Biaxial strain in the (001) plane as a means of setting the volume per atom of BaNi2P2 (I4/mmm)

The aim here is to find the biaxial strain in the (001) plane for which BaNi2P2 (I4/mmm) has a volume per atom of 18.53 Å³, within 0.03 Å³, using PBE calculations in VASP 6.6.1. Runs are limited to -2, -1, 0, +1 and +2 %, and no intermediate settings are available.

Starting at 0 %, we obtain 18.70 Å³. Physically, stretching a crystal usually gives it more volume. As the value so far is too high, the next run was made with -2 %, which yields 18.40 Å³. A straight line through the last two runs reaches the target at about -1.1 %. The nearest available setting is -1 %, which gives 18.54 Å³. The target value is thus reached within the tolerance, and the search ends at this point.